Target: a band gap of 2.044 eV (tolerance 0.010 eV) for BaS (rock salt), adjusted through the pressure. Method: WC, SIESTA 5.4.2. Within this data set, the setting takes the values 0, 1.5, 3 and 6 GPa only.

At 0 GPa, the first calculation yields 2.184 eV. A value that is too high at the very end of the range leaves only the settings on one side to be tried, and the search accordingly moved to 3 GPa, where the result was 2.046 eV. This meets the target within the tolerance, so the search terminates.